Screening crystals of space group R3m that contain tellurium by mean nearest-neighbour distance

This section searches 12 crystals of space group R3m that contain tellurium for a mean nearest-neighbour distance of 2.993 Å within 0.020 Å. Each candidate is calculated in turn with PBE+D3(BJ) in Quantum ESPRESSO. For all candidates, the mean atomic mass is known in advance, as the following table shows.

```
candidate    mean atomic mass (u)
Sb2Te2S                     106.2
BiSb3Te3Se3                 119.4
ZnCdTe2                     108.2
GaInTeSe                     97.8
InSbTe2S                    104.8
In2TeSe                     109.1
MgHgTeSe                    107.9
Al4TeSeS2                    47.3
Bi3SbTe6                    151.4
Ga2TeSe                      86.5
Sb2Te2Se                    115.5
InSbTe3                     123.9
```

Among crystals of space group R3m that contain tellurium, a higher mean atomic mass mostly goes with a larger mean nearest-neighbour distance, according to earlier results. The search uses this to pick the next candidate. We begin with Bi3SbTe6, which gives 3.083 Å. The result is too high. A lower mean atomic mass points to BiSb3Te3Se3, with 119.4 u, and the calculation gives 2.947 Å. A straight line through the last two results puts the target at a mean atomic mass of about 130.2 u. Of the remaining candidates, InSbTe3 comes closest, with 123.9 u, and gives 2.985 Å. With this value within the tolerance, the search has found its crystal after three runs.